The task is to find the pressure at which KLaZr2O6 (P4/mmm) has a mean nearest-neighbour distance of 2.243 Å, give or take 0.002 Å. We use PBE in SIESTA and try one setting after another. Only 0, 2.5, 5 and 10 GPa are available as settings for the runs, and any answer must be chosen from among them.

Our first calculation, at 10 GPa, yields 2.199 Å.

With a value that is too low, we can use what physics tells us to pick the next setting. In this case pressure usually brings the atoms closer together, which points toward 5 GPa, and that setting gives 2.219 Å.

Using a straight line through the last two points, we estimate that the target lies at about -1.0 GPa. The run at 0 GPa, the nearest available setting, yields 2.242 Å.

That result is close enough to the target, 2.243 Å, and the search ends after three runs.